Among 13 crystals that contain calcium, we are looking for one with a longitudinal speed of sound of 7.648 km/s, within 0.100 km/s. We compute the longitudinal speed of sound for one crystal after another, using PBEsol in Quantum ESPRESSO 7.5.

For every candidate we already know the mean atomic mass, listed below.

| candidate | structure | mean atomic mass (u) |
|---|---|---|
| Ca2OsH6 | Fm-3m | 30.71 |
| CaTeO4 | I4_1/a | 38.61 |
| SrCa2Te3 | P-3m1 | 91.76 |
| CaLi2SiO4 | I-42m | 18.25 |
| CaPb3 | Cu3Au type | 165.42 |
| Ca2NCl | R-3m | 32.40 |
| BaCa3S4 | Pm-3m | 48.23 |
| CaPbSe2 | P4/mmm | 101.31 |
| CaSeO4 | I4_1/a | 30.51 |
| Ca3AsI3 | Pm-3m | 82.27 |
| Ba2CaB2O6 | R-3m | 39.30 |
| Ca2PbN2 | I4/mmm | 63.07 |
| Ca3SeS2 | P-6m2 | 43.89 |

Earlier results give a useful rule for crystals that contain calcium: where the mean atomic mass is higher, the longitudinal speed of sound is mostly lower. We let this guide the choice.

First up is BaCa3S4, with a longitudinal speed of sound of 5.690 km/s.

As the result falls short of the target, CaLi2SiO4, with a lower mean atomic mass of 18.25 u, is calculated next and gives 7.620 km/s.

CaLi2SiO4 meets the target with 7.620 km/s. That took two runs.